**Finding a crystal with a given longitudinal speed of sound among crystals that contain bismuth**

Using MACE 0.3.16 with MACE-MPA-0+D3(BJ), we calculate the longitudinal speed of sound of 10 crystals that contain bismuth one at a time, until one reaches 5.955 km/s within 0.100 km/s.

Below, each candidate is listed with its mean nearest-neighbour distance from earlier calculations.

| candidate | structure | mean nearest-neighbour distance (Å) |
|---|---|---|
| BaSrBi4O12 | P2/m | 2.199 |
| La2TiBiO6 | R3 | 2.111 |
| ScBiTeO2 | I4mm | 2.391 |
| NbBiO4 | P2/c | 2.010 |
| LaScAlBiO6 | R3 | 2.036 |
| Bi4Se3SCl4 | Pm | 2.816 |
| Ca2ScBiO6 | R-3 | 2.146 |
| Li2NbBiO6 | R-3 | 1.989 |
| Cd2Bi2BrClO4 | Pm | 2.281 |
| ScAlBi2O6 | R3 | 2.027 |

Among crystals that contain bismuth, a larger mean nearest-neighbour distance has mostly gone with a lower longitudinal speed of sound in earlier results, and the search uses this as a guide. A first run on ScBiTeO2 yields 4.296 km/s. With the result too low, we turn to LaScAlBiO6, which has a smaller mean nearest-neighbour distance (2.036 Å). Result: 5.974 km/s. This crystal is the one sought, so the search ends after two runs.